At which share of Cd replaced by Ba does CdF2 (fluorite) have a mean nearest-neighbour distance of 2.408 Å, within 0.020 Å? To find out, we run PBEsol calculations in Quantum ESPRESSO at several settings. Here the available settings are 0, 25, 50, 75 and 100 %, and results exist for no others.

The first run, at 0 %, gives 2.335 Å. We started at one end of the available settings, and the value there is too low. Only the settings on the opposite side can help, so the next run uses 25 % and yields 2.394 Å. Since this lies within the tolerance of the target value, we stop here, having made two runs in total.